**Locating, among crystals that contain gallium, a crystal of given band gap**

Which of 14 crystals that contain gallium reaches a band gap of 2.986 eV, within 0.100 eV? To answer this, I computed the band gap of one candidate at a time with r2SCAN in VASP 6.6.1. Earlier calculations provide the volume per atom for each of the candidates. These values are collected in the table below.

| candidate | volume per atom (Å³) |
|---|---|
| GaInAg2O4 (P2/c) | 13.353 |
| K2GaInS4 (I-4) | 27.043 |
| AlGaIn2S5O (Cm) | 19.283 |
| AlGa4As5 (Cm) | 22.780 |
| Al3Ga2InTe6 (Cm) | 26.298 |
| Ga2O3 (P-3m1) | 10.623 |
| AlGaAg2S4 (I-4) | 21.320 |
| GaIn2As3 (I-4m2) | 26.514 |
| ScAl2GaSb4 (Cm) | 31.067 |
| Ga3In5Te8 (C2) | 31.986 |
| GaInSb2 (R-3m) | 25.895 |
| AlGa2InSb4 (Cm) | 30.533 |
| AlGa5Bi6 (Cm) | 32.292 |
| ScGa3O6 (R3) | 10.219 |

I chose candidates using a trend seen in earlier results for crystals that contain gallium: those with a larger volume per atom mostly have a smaller band gap. The first candidate was Al3Ga2InTe6, for which I obtained a band gap of 0.000 eV. With the result too low, I selected ScGa3O6, which has a smaller volume per atom of 10.219 Å³. It yielded 4.114 eV. A linear estimate from the last two results places the target near a volume per atom of 14.628 Å³. The nearest remaining candidate is GaInAg2O4, with 13.353 Å³, which gave 0.820 eV. A straight line through the last two results puts the target at a volume per atom of about 11.292 Å³. Of the remaining candidates, Ga2O3 comes closest, at 10.623 Å³, and it gave 2.957 eV. This agrees with 2.986 eV within the tolerance, so no further candidates needed to be examined.